We searched for the pressure at which Pt2Ge (P6_3/mmc) had a lattice parameter c of 5.5805 Å, allowing a deviation of 0.0200 Å. All runs used PBEsol in VASP 6.6.1. We could only run calculations at 0, 5, 10 and 15 GPa, so we limited the search to these settings.

The first run, at 15 GPa, gave 5.5107 Å. At this point the value was too low. We knew that pressure usually shortens the lattice parameters, so we chose 5 GPa as the next setting, on the side that this pointed to. It gave 5.8464 Å. Since the target fell between the values at 5 GPa and 15 GPa, the next run was at 10 GPa, in between. The result was 5.5723 Å. Since this was close enough to the target of 5.5805 Å, no further runs were needed.